Si3GeSn2N8 (Pm): volume per atom controlled by share of Si replaced by C

At what share of Si replaced by C does Si3GeSn2N8 (Pm) have a volume per atom of 11.468 Å³, within 0.100 Å³? Calculations with PBE in VASP 6.6.1 answer this. Runs exist for 0, 33.3, 66.7 and 100 % only.

The first run, at 33.3 %, gives 12.102 Å³.

The result exceeds the target. To find the direction, a second run follows at 66.7 % and yields 11.413 Å³.

That result meets the target of 11.468 Å³ within the tolerance, so no further runs are needed.